Using r2SCAN in VASP, we looked for the share of Mo replaced by Pb at which the lattice parameter c of TaMo5 (Cmmm) equals 3.35 Å to within 0.01 Å. The settings open to us are 0, 5, 10 and 20 %, and no runs are possible in between.

A first run at 0 % comes out at 3.18 Å. Since the extreme setting we began with gave a value that was too low, the search could only proceed in one direction. Running 5 % next gave 3.19 Å. The last step went the right way but not far enough, so the next run goes further, to 10 %. It gives 3.21 Å. Since the last run approached the target without reaching it, we move on to 20 % and obtain 3.35 Å. With that, the result sits within the tolerance of the target, and the search closes after four runs.